The aim is to find the biaxial strain in the (110) plane at which the strain normal to the plane of AlFe (CsCl type) reaches 1.176 %, within 0.100 %. Calculations with PBEsol in VASP answer this. Calculations could be carried out at -2, -1, +1 and +2 % and at no other settings.

A first calculation at -1 % returns 0.554 %. The result so far is too low. It is known that a crystal that is stretched in a plane usually gets thinner across it. The next run therefore uses -2 %. It gives 1.110 %. The result is within the tolerance. No further runs are needed.